This search looks among 11 crystals of space group P-4m2 for one with a minimum direct gap of 2.04 eV, within 0.05 eV. Candidates are calculated one by one with PBEsol0 in PySCF 2.15.1. Relaxation of the structures was done earlier, with PBEsol. The candidates and their known mean atomic masses are listed below.

```
candidate	mean atomic mass (u)
Al2AsP	40
GaBAs2	58
Zn4Te3Se	90
AlGa3Sb2As2	79
HgCdSe2	118
Ga3InP4	56
AlBN2	16
ZnCd3S4	66
AlBAs2	47
Cd3HgS4	83
Ga3InAs4	78
```

For crystals of space group P-4m2, earlier results link the mean atomic mass and the minimum direct gap. A higher mean atomic mass mostly means a smaller minimum direct gap. The choice of candidates follows this rule.

1. ZnCd3S4 is the first candidate. It gives 2.74 eV.
2. The value exceeds the target. Cd3HgS4, whose mean atomic mass is higher at 83 u, is calculated next. It gives 2.04 eV.

This crystal is the one we looked for. The search ends here.